The goal is to find which of 13 crystals of space group R3m that contain phosphorus has a density of states near the Fermi level of 0.52 states/eV per atom, within 0.02 states/eV per atom. The density of states near the Fermi level is calculated with PBE in the unnamed code, one candidate at a time. For each candidate, the volume per atom is already known from earlier work. The table shows these values.

```
candidate   volume per atom (Å³)
ZnGeP2                      20.7
CdRuAsP                     22.0
HgRuBiP                     22.3
Ga2SbP                      25.3
GaInBiP                     29.7
CdRuSbP                     23.5
Ga3InSb2P2                  26.7
In3BAs2P2                   24.1
GaInSbP                     28.1
AlGaPN                      15.7
Ga2In2Sb3P                  30.8
MgRuBiP                     22.1
ZnRuBiP                     20.1
```

The choice of candidate follows earlier results. For crystals of space group R3m that contain phosphorus, the density of states near the Fermi level mostly falls as the volume per atom rises.

For the first run, I chose CdRuAsP. Its calculated density of states near the Fermi level is 0.71 states/eV per atom.

The value lies above the target. A crystal with a larger volume per atom is therefore next. This is Ga2SbP, at 25.3 Å³. The result is 0.05 states/eV per atom.

From the last two results, a straight line points to a volume per atom near 22.9 Å³. Among those left, HgRuBiP has the closest value, 22.3 Å³. The calculation gives 0.60 states/eV per atom.

The last result is above the target. So I looked for a larger volume per atom. CdRuSbP has a volume per atom of 23.5 Å³ and gives 0.53 states/eV per atom.

The result lies within the tolerance. This crystal is the answer, found after four runs.